Screening crystals of space group P6_3mc for a crystal with a given Young's modulus

We search among 8 crystals of space group P6_3mc for a crystal with a Young's modulus of 46.9 GPa, within 4.0 GPa. We calculate the Young's modulus for one candidate at a time with PET-OMat-S+D3(BJ) in UPET 0.3.1.

We list the formation energy of all candidates, taken from earlier calculations, in the table below.

```
candidate  formation energy (eV/atom)
In3As2P                         -0.16
VInC2                            0.71
NbGaC2                           0.42
GaSe                            -0.56
TaGaC2                           0.32
In2SbI                          -0.13
Al2SeS                          -0.77
TaInC2                           0.51
```

For crystals of space group P6_3mc, a higher formation energy mostly goes with a higher Young's modulus in earlier results. We use this trend to choose the next candidate. The search begins with In3As2P, which yields 67.9 GPa. To bring the value down, we move to GaSe, which has a lower formation energy (-0.56 eV/atom). Its result is 45.7 GPa. With this result inside the tolerance, the search identifies this crystal and concludes after two runs.